For GaAlN2 (P4/mmm), the strain along [001] under uniaxial stress is varied until the basal-plane lattice thermal conductivity at 300 K reaches 26.40 W/(m K), within 0.10 W/(m K). Each value comes from PBEsol in VASP. Runs are only possible at the settings -3, -2, -1 and 0 %.

Starting at 0 %, the result is 27.15 W/(m K). -1 % is tried next and gives 26.35 W/(m K). It was the only direction left, because the first run used an extreme setting and its value was too high. This matches the target of 26.40 W/(m K) within tolerance. The search stops after two runs. The runs suggest, by interpolation, that exactly 26.40 W/(m K) lies at about -0.94 %.